**Exercise: a search through crystals that contain aluminium for a chosen longitudinal speed of sound**

In this exercise, we search 12 crystals that contain aluminium for one with a longitudinal speed of sound of 9.328 km/s, to within 0.080 km/s. Each candidate is calculated separately with PET-OMat-S in UPET. We start from the volume per atom of each candidate, which earlier calculations provide. The values are collected below.

```
candidate   structure  volume per atom (Å³)
Al4NiCu3         Pmmm                12.853
AlIn3P4         P-43m                24.860
AlInB6N8           Cm                 8.318
Cr4AlGa        P4/nmm                12.671
AlGa5As2P4         Cm                21.767
La2AlCoO6      P4/mmm                11.093
AlGa2Sb2P        P3m1                27.000
Hf4AlN3      P6_3/mmc                13.759
Al5Co3Rh2       P-6m2                14.067
Ti2AlRu       Heusler                15.411
Al2SbP           Pmm2                25.100
Al3Sb2As           Cc                27.799
```

To choose the next candidate, we use a trend seen in earlier results for crystals that contain aluminium: those with a larger volume per atom mostly have a lower longitudinal speed of sound.

1. For Al3Sb2As, our first candidate, the calculation gives 4.908 km/s.
2. The result is below the target. We therefore pick a crystal with a smaller volume per atom, AlInB6N8 (8.318 Å³), and get 9.367 km/s.

That is close enough to the target of 9.328 km/s, so the search ends with this crystal after two runs.